The question here is which of 10 crystals of space group R3m has a transverse speed of sound of 2.6 km/s, within 0.1 km/s. We calculate the transverse speed of sound for one candidate at a time with MACE-MPA-0 in MACE 0.3.16. From previous calculations, we already know the volume per atom of every candidate. They are listed below.

```
candidate,volume per atom (Å³)
AlCu2Ag2,15.214
In4As3P,28.899
Li4MgRh2Pb,16.073
YInS2,26.246
TiVC,11.985
Ga2In5N7,14.891
Ga2In3AsP4,24.980
SnSb7,32.259
B5As2P3,12.561
Al3In2Sb2As3,28.013
```

Earlier results for crystals of space group R3m show that those with a larger volume per atom mostly have a lower transverse speed of sound. We use that to pick the next candidate.

Our first calculation is for B5As2P3. The result is 4.9 km/s. That is too high. The next candidate, SnSb7, has a larger volume per atom (32.259 Å³) and gives 1.3 km/s. A straight line through the last two results puts the target at a volume per atom of about 25.146 Å³. Of the candidates left, Ga2In3AsP4 comes nearest (24.980 Å³), and it gives 2.6 km/s. So this crystal matches within the tolerance, and the search stops here.